The task is to find, among 15 crystals of space group F-43m, one with a mean nearest-neighbour distance of 2.118 Å, within 0.040 Å. Candidates are calculated one after another with PBEsol in VASP 6.6.1.

The following table lists the candidates together with their known mean atomic mass.

<table>
<tr><th>candidate</th><th>mean atomic mass (u)</th></tr>
<tr><td>SrCaTaRuO6</td><td>50.57</td></tr>
<tr><td>Mn4NiCuO8</td><td>33.57</td></tr>
<tr><td>TaCo4W</td><td>100.09</td></tr>
<tr><td>Li2InRh</td><td>57.90</td></tr>
<tr><td>InFe4AgO8</td><td>41.00</td></tr>
<tr><td>MgZnAl4Se8</td><td>59.24</td></tr>
<tr><td>LiGaAuPt</td><td>117.18</td></tr>
<tr><td>CsLiMoO4</td><td>42.83</td></tr>
<tr><td>TaV4Mo</td><td>80.11</td></tr>
<tr><td>AlCuAgPt</td><td>98.37</td></tr>
<tr><td>MgTaZnRe</td><td>114.21</td></tr>
<tr><td>Sc2AuSn</td><td>101.40</td></tr>
<tr><td>Nb4FeS8</td><td>52.61</td></tr>
<tr><td>CaCr4CoO8</td><td>31.07</td></tr>
<tr><td>Zn2HgPb</td><td>134.64</td></tr>
</table>

For crystals of space group F-43m, earlier results suggest that the mean nearest-neighbour distance is mostly larger where the mean atomic mass is higher. We use this as a guide. The first candidate is LiGaAuPt, and its mean nearest-neighbour distance comes out as 2.685 Å. Because the last result is too high, the next choice is Li2InRh, a crystal with a lower mean atomic mass (57.90 u). It gives 2.695 Å. Contrary to the rule of thumb, Li2InRh takes us away from the target. More than the mean atomic mass is at play, so the search continues. Since the result is above the target, the next candidate should have a lower mean atomic mass. We choose CaCr4CoO8 (31.07 u), which gives 1.983 Å. We next take Mn4NiCuO8, whose mean atomic mass of 33.57 u is closest to the linear estimate of 36.16 u from the last two results. It gives 1.933 Å. With Mn4NiCuO8, the result moved the wrong way. The rule of thumb is only a rough guide, and the mean atomic mass is not all that matters. We carry on. Because the last result is too low, the next choice is SrCaTaRuO6, a crystal with a higher mean atomic mass (50.57 u). It gives 2.131 Å. SrCaTaRuO6 meets the target with 2.131 Å, after five runs.